Using GLLB-SC in GPAW, I searched for the biaxial strain in the (11-20) plane at which the calculated band gap of MgZnO2 (P3m1) equals 3.961 eV to within 0.010 eV. I took the crystal structures from earlier relaxations performed with PBEsol. Calculations can be carried out only at the following settings: 0, +1, +2 and +3 %.

The first run, at +1 %, gave 3.883 eV. The result is too low, but one point cannot show the direction of change, so I added a run at +2 %. This gave 3.797 eV.

The last two runs, joined by a straight line, point to about +0.1 %. At 0 %, the closest available setting, I obtained 3.961 eV. With this value inside the tolerance, I stopped the search after three runs in total.